This brief looks for the pressure at which SiC (zinc blende) has a density of 3.37 g/cm³, to within 0.01 g/cm³. The calculations use SCAN and are run with VASP. For reference, the available settings are 0, 5, 10 and 20 GPa, and no others.

The search starts at 5 GPa, with a result of 3.30 g/cm³.

The value so far is too low. Since pressure raises the density, the next run moves to 20 GPa, which gives 3.49 g/cm³.

The last two points define a straight line that meets the target at about 10.5 GPa. At 10 GPa, the closest available setting, the value is 3.37 g/cm³.

The result meets the target within the tolerance, which ends the search after three runs.